# Finding a crystal with a set volume per atom among crystals that contain iodine

The task is to find, among 14 crystals that contain iodine, one whose volume per atom is 22.1 Å³, within 0.9 Å³. Candidates are calculated one after another with MS2 in GPAW.

Below, each candidate appears with its mean atomic mass, which is already known.

| candidate | structure | mean atomic mass (u) |
|---|---|---|
| Cs4I3Br | Im-3m | 124.03 |
| Na4H3I | Pm-3m | 27.74 |
| CuI | zinc blende | 95.22 |
| CuAgI2 | P-4m2 | 106.30 |
| Cu3AgI4 | P-43m | 100.76 |
| LiI | wurtzite | 66.92 |
| NaI | rock salt | 74.95 |
| RbI | rock salt | 106.18 |
| CaMgAsI | Pmm2 | 66.55 |
| Cs4IBr3 | Im-3m | 112.28 |
| Na3LiI4 | P-43m | 72.94 |
| CsI | CsCl type | 129.91 |
| Cs2IBr | P4/mmm | 118.16 |
| TlI | CsCl type | 165.64 |

The choice is guided by earlier results for crystals that contain iodine, where a higher mean atomic mass mostly went along with a larger volume per atom. We start with Na3LiI4. Its volume per atom comes out as 41.1 Å³. The last value is too high. A lower mean atomic mass points to Na4H3I, at 27.74 u, which gives 22.3 Å³. The value is within the tolerance, so the search ends with this crystal after two runs.